# The share of Si replaced by Ge that gives Si3N4 (P6_3/m) a chosen mean nearest-neighbour distance

This entry records a search for the share of Si replaced by Ge at which Si3N4 (P6_3/m) attains a mean nearest-neighbour distance of 1.81 Å to within 0.01 Å, using PET-OMat-S+D3(BJ) in UPET. Calculations for this entry are available only at 0, 33.3, 50, 83.3 and 100 %.

The first run, at 0 %, gives 1.73 Å. The opening run sat at the end of the available range and fell short of the target. Only one direction is left to try, so 50 % follows, with a result of 1.76 Å. That moved toward the target without reaching it. Going further, to 83.3 %, gives 1.81 Å. The value is close enough to the target of 1.81 Å, which ends the search after three runs.